Which of 10 crystals of four elements has an elastic constant C12 of 39 GPa, within 1 GPa? The elastic constant C12 is calculated with PET-OMat-S+D3(BJ) in UPET 0.3.1, one candidate at a time.

Values of the mean nearest-neighbour distance from earlier calculations are collected below for all candidates.

```
candidate,mean nearest-neighbour distance (Å)
Ti3Pt3SiGe2 (I-4m2),2.5433
Al2In2Se3S (P3m1),2.5277
BaMg2AsP (P4mm),2.6713
Al2Ga2InSb5 (R3m),2.6748
MgZn2SeS2 (P3m1),2.3619
AlGaCu2Te4 (I-4),2.5741
Al2GaSbP2 (P3m1),2.4042
TiSnSe2S2 (P3m1),2.5490
Cs4MnAs2Cl12 (R-3m),2.6718
ScSbTe2S (R3m),2.7953
```

Among crystals of four elements, a larger mean nearest-neighbour distance has mostly gone with a lower elastic constant C12 in earlier results. The search uses this as a guide.

BaMg2AsP is the first candidate. Its elastic constant C12 is 12 GPa.

Too low. Next comes Al2In2Se3S, whose mean nearest-neighbour distance is smaller at 2.5277 Å, and it gives 26 GPa.

Drawing a straight line through the last two results points to a mean nearest-neighbour distance of about 2.3944 Å. Al2GaSbP2, with 2.4042 Å, is nearest among those left and gives 41 GPa.

The search ends without a match. Based on the results so far and the rule guiding the search, the wanted crystal should have a mean nearest-neighbour distance between 2.4042 Å and 2.5277 Å, but none of the untried candidates falls in that range. The closest result was that of Al2GaSbP2, at 41 GPa.